**Ti2NbWO8 (P2/m): the biaxial strain in the (010) plane that gives a chosen density**

Calculations with PBEsol in Quantum ESPRESSO are used to find the biaxial strain in the (010) plane that brings the density of Ti2NbWO8 (P2/m) to 6.44 g/cm³, within 0.01 g/cm³. Calculations can be done at -2, -1, 0, +1 and +2 % and at no other setting.

Starting at +1 %, the result is 6.29 g/cm³.

It is known that stretching a crystal usually lowers its density. With the current value too low, the search continues at −1 %, which yields 6.44 g/cm³. This agrees with 6.44 g/cm³ to within the tolerance, and the search is complete.